### Screening of crystals that contain yttrium for a prescribed effective electron mass

The search covers 14 crystals that contain yttrium, with a target effective electron mass of 0.360 mₑ and a tolerance of 0.020 mₑ. Calculations are made with PBEsol in VASP, one candidate at a time.

Earlier calculations give the following values of minimum direct gap for the candidates.

| candidate | structure | minimum direct gap (eV) |
|---|---|---|
| LaYAl2O6 | R3 | 4.161 |
| YInH6O6 | P-6 | 2.949 |
| YAl4GaN6 | Cm | 2.938 |
| YSc2Al3N6 | Amm2 | 0.915 |
| YSc2AlO6 | P-6m2 | 3.450 |
| LuYMgO4 | I4mm | 3.300 |
| LuYO3 | cubic perovskite | 0.824 |
| Y2Ga5N7 | R-3m | 1.158 |
| YScAl2O6 | P-3m1 | 4.176 |
| YInO3 | R32 | 2.775 |
| La5YO9 | R3 | 3.928 |
| Y2Ge2Te5 | P-3m1 | 0.897 |
| YInSi2O7 | C2 | 3.621 |
| Y2ScGaN4 | P-42m | 0.510 |

For crystals that contain yttrium, earlier calculations indicate that the effective electron mass is mostly larger where the minimum direct gap is larger. Candidates are selected with this in mind.

The first candidate is LuYMgO4, with an effective electron mass of 0.512 mₑ.

The result is too high. YInO3, whose minimum direct gap is smaller at 2.775 eV, follows and gives 0.322 mₑ.

A straight line through the last two results puts the target at a minimum direct gap of about 2.880 eV. YAl4GaN6 comes nearest among those left (2.938 eV) and gives 0.267 mₑ.

YAl4GaN6 does not follow the rule of thumb, as its result moved away from the target. The minimum direct gap thus does not account for everything, and the search is continued. Since the value is too low, YInH6O6 is calculated next for its larger minimum direct gap of 2.949 eV. The result is 0.371 mₑ.

The search among the crystals ends here, since this one fulfils the condition.